**In search of the right share of Se replaced by S: the density of Fe2Se3 (R-3c)**

The aim here is to find the share of Se replaced by S at which Fe2Se3 (R-3c) attains a density of 5.018 g/cm³, to within 0.100 g/cm³. The answer comes from calculations with r2SCAN, run in VASP. Calculations are available only at the following settings: 0, 33.3, 83.3 and 100 %.

A first calculation at 33.3 % yields 6.535 g/cm³. Because the value is above the target and its trend is not yet known, the next run is placed at 83.3 %. It gives 5.452 g/cm³. The last step went the right way but not far enough, so the next run is at 100 %, further on. It gives 5.045 g/cm³. That is close enough to the target of 5.018 g/cm³, so the search stops after three runs.